Calculations with PW91, run in SIESTA, were set up to find the biaxial strain in the (100) plane at which the minimum direct gap of TaVO5 (P2_1/m) reached 1.95 eV, give or take 0.03 eV. Before these calculations, the crystal structures had been relaxed with PBE. Only a fixed set of settings was available for the simulations: -2, -1, 0, +1 and +2 %.

The first run, at +1 %, gave 1.57 eV.

The first value was too low. Without knowing which way to move, we ran a second calculation at 0 %, which gave 1.69 eV.

According to a linear estimate from the last two points, the target lay at about -2.2 %. The run at -2 %, the nearest setting, gave 1.95 eV.

With that, the target of 1.95 eV was met, and the search stopped.

All of these runs are collected in the following table, in the order they were carried out.

| strain (%) | minimum direct gap (eV) |
|---|---|
| 1 | 1.57 |
| 0 | 1.69 |
| -2 | 1.95 |